The question addressed was at what share of Mo replaced by W the ionisation energy of MoTe2 (single layer) would be 4.573 eV, with a tolerance of 0.010 eV. It was answered by a series of RPBE calculations in PySCF. Structural relaxation had been carried out separately, with PBEsol, prior to these calculations. Only the settings 0, 33.3, 66.7 and 100 % were accessible to the calculations.

The first run, at 33.3 %, gave 4.708 eV. This was higher than the target. A single result did not show in which direction to move, so the calculation was repeated at 0 %, which gave 4.775 eV. The last step had gone in the wrong direction, so the next run was made on the other side, at 100 %. It gave 4.572 eV. This met the target of 4.573 eV within the tolerance, and no further runs were made. Interpolation between the runs indicated that exactly 4.573 eV would be reached at about 99.5 %.